Tuning the band gap of ZrSn3Se8 (P-3m1) by varying the biaxial strain in the (0001) plane

Runs with rVV10 in the unnamed plane-wave code are to find the biaxial strain in the (0001) plane at which the band gap of ZrSn3Se8 (P-3m1) is 0.258 eV, within 0.007 eV. Choice of setting is restricted to -1.5, -0.75, 0, +0.75 and +1.5 %.

The first setting, +0.75 %, gives 0.212 eV. Too low. A second run at +1.5 % shows which way to go. It gives 0.177 eV. A straight line through the last two results points to about -0.24 %. 0 % is the nearest setting and gives 0.239 eV. A straight line through the last two runs reaches the target near -0.46 %. The nearest available setting is -0.75 %, which gives 0.273 eV. Between -0.75 % and 0 % the result crosses the target of 0.258 eV, but both miss the tolerance, and there is no setting between them. Best result: 0.273 eV, for -0.75 %. A straight line between the two reaches the target near -0.42 %.